We want to find the pressure at which Y2TaN3O (Immm) has a minimum direct gap of 0.404 eV, within 0.009 eV. To find it, we use calculations with r2SCAN, carried out in the unnamed plane-wave code. Calculations are available only at the following settings: 0, 5, 10 and 15 GPa.

Our starting point is 0 GPa, which gives 0.581 eV. Since the first run already sat at one end of the range of settings and its value was too high, the remaining candidates all lie on one side of it. Of these, 10 GPa comes next, and it gives 0.466 eV.

From a straight line through the two most recent results, the target lies at about 15.4 GPa. So the next run is at 15 GPa, the nearest available setting. It gives 0.407 eV. This is within the tolerance of the target, so the search ends here.